At which biaxial strain in the (010) plane does the density of AlAgO2 (Pna2_1) reach 5.53 g/cm³, within 0.01 g/cm³? Calculations with WC in SIESTA 5.4.2 answer this. Runs are possible at -2.4, -1.2, 0, +1.2 and +2.4 %, and not at any setting in between.

The search starts at 0 %, with a result of 5.48 g/cm³.

It is known that stretching a crystal usually lowers its density. As the value obtained so far is too low, the search moves to -1.2 %, and the result there is 5.53 g/cm³. This is close enough to the target to fall within the tolerance, and the search finishes with two runs.